### Maximum zone-centre phonon frequency without LO shift of crystals that contain cadmium: search for a target value

Among 15 crystals that contain cadmium, one with a maximum zone-centre phonon frequency without LO shift of 398 cm⁻¹, to within 20 cm⁻¹, is sought. Each candidate is calculated in turn with LDA in SIESTA.

The table lists the volume per atom of each candidate from earlier calculations.

| candidate | structure | volume per atom (Å³) |
|---|---|---|
| InCdAsTe | R3m | 30.0 |
| Li2CdPb | Heusler | 18.2 |
| Zn3CdO4 | P-43m | 12.4 |
| CdAu2GeSe4 | I-42m | 25.6 |
| Cd3HgO4 | Pm-3m | 12.9 |
| K2ZnCdAs2 | P-6m2 | 26.4 |
| CdHg4S5 | I-4m2 | 24.7 |
| Zn3CdCl8 | R-3m | 20.8 |
| CdPbS2 | R-3m | 22.1 |
| CdBi2 | I4/mmm | 27.4 |
| CdSnPb | Fmmm | 26.0 |
| CdPbTe2 | R-3m | 29.5 |
| ZnCdTe2 | P3m1 | 30.5 |
| MgCdS2 | P3m1 | 23.0 |
| Mg2ZnCdO4 | R-3m | 10.0 |

The choice among crystals that contain cadmium is guided by earlier results. Within crystals that contain cadmium, a larger volume per atom mostly comes with a lower maximum zone-centre phonon frequency without LO shift.

1. The search starts with CdPbS2, which gives 260 cm⁻¹.
2. Since the value is below the target, Li2CdPb is chosen for its smaller volume per atom of 18.2 Å³. Its result is 320 cm⁻¹.
3. A straight line through the last two results puts the target at a volume per atom of about 13.1 Å³. Cd3HgO4 comes nearest among those left, at 12.9 Å³, and gives 400 cm⁻¹.

The crystal matches the target of 398 cm⁻¹. The search ends after three runs.